This run series determines the share of Zr replaced by Hf at which the lattice parameter a of Zr6NiTe2 (P-62m) reaches 7.573 Å, within 0.001 Å. Each run is an LDA calculation in VASP. Only the settings 0, 5.56, 8.33 and 16.67 % are available for runs.

The search starts at 5.56 %. The result is 7.586 Å. This value is too high. A single run does not show which direction lowers it. A second run is therefore made at 16.67 %. It gives 7.573 Å. This value lies within the tolerance. The search is complete after two runs.